Finding the biaxial strain in the (001) plane that gives SiGe7 (P-43m) a target mean nearest-neighbour distance

Runs with SevenNet-l3i5 in SevenNet are used to find the biaxial strain in the (001) plane at which the mean nearest-neighbour distance of SiGe7 (P-43m) equals 2.443 Å within 0.001 Å. Calculations are available only at the following settings: -1.5, -1, -0.5 and 0 %.

Starting at 0 %, the run gives 2.446 Å. The value so far is too high. Since stretching a crystal usually moves its atoms apart, the next run moves to -0.5 %, which gives 2.443 Å. The search is complete, since the result now meets the target of 2.443 Å within the tolerance. It used two runs.